Calculations with LDA, performed with GPAW, are used to establish at which biaxial strain in the (010) plane the density of Si5Ge3Sn4 (Cm) comes to 4.387 g/cm³ within 0.009 g/cm³. The settings open to calculation are restricted to -1, 0, +1 and +2 %.

The first run, at 0 %, gives 4.331 g/cm³. The value obtained so far is too low. Since stretching a crystal usually lowers its density, the next run is made at −1 %, which gives 4.392 g/cm³. The tolerance is thereby met, and no further runs are needed. If the runs are interpolated, exactly 4.387 g/cm³ corresponds to about −0.92 %.